Here are 9 crystals that contain sodium. We want one whose shear modulus comes to 4.34 GPa, within 0.80 GPa. Candidates are calculated one after another with PET-OMat-S in UPET 0.3.1.

The mean nearest-neighbour distance of every candidate is known from previous calculations. Here they are.

<table>
<tr><th>candidate</th><th>mean nearest-neighbour distance (Å)</th></tr>
<tr><td>Ba6Na2PN (P-3m1)</td><td>3.15</td></tr>
<tr><td>NaCoF4 (Cmmm)</td><td>1.97</td></tr>
<tr><td>NaLi7 (Im-3m)</td><td>3.06</td></tr>
<tr><td>Cs2NaCoF6 (Fm-3m)</td><td>2.21</td></tr>
<tr><td>Na3As2PH18 (P-3m1)</td><td>1.70</td></tr>
<tr><td>Na3BSe2S (Cc)</td><td>2.32</td></tr>
<tr><td>NaVZnO4 (Cmcm)</td><td>1.85</td></tr>
<tr><td>Na3CaYTe4 (P-43m)</td><td>3.03</td></tr>
<tr><td>NaSmNi4Si2 (P-6m2)</td><td>2.47</td></tr>
</table>

In earlier results for crystals that contain sodium, those with a larger mean nearest-neighbour distance mostly had a lower shear modulus. This rule shapes which candidate comes next.

The first calculation is for Ba6Na2PN. It yields 3.27 GPa. The result falls short. We turn to a crystal with a smaller mean nearest-neighbour distance: NaLi7, at 3.06 Å. Its result is 4.15 GPa. That makes this crystal the answer. It took two runs to find it.